To find out at which strain along [111] under uniaxial stress the volume per atom of Rh (fcc) equals 13.62 Å³ to within 0.01 Å³, a series of revTPSS calculations was run in VASP. Only the settings -1.2, 0, +1.2 and +2.4 % were available for the runs.

I started with a run at 0 %, which gives 13.52 Å³. It is known that stretching a crystal usually gives it more volume. As the current value was too low, this pointed towards +2.4 %, and that run returned 13.72 Å³.

According to a straight line through the last two points, the target lies at about +1.2 %. The nearest setting that can be used is +1.2 %, which gives 13.62 Å³. That is within the tolerance, so this run concluded the search.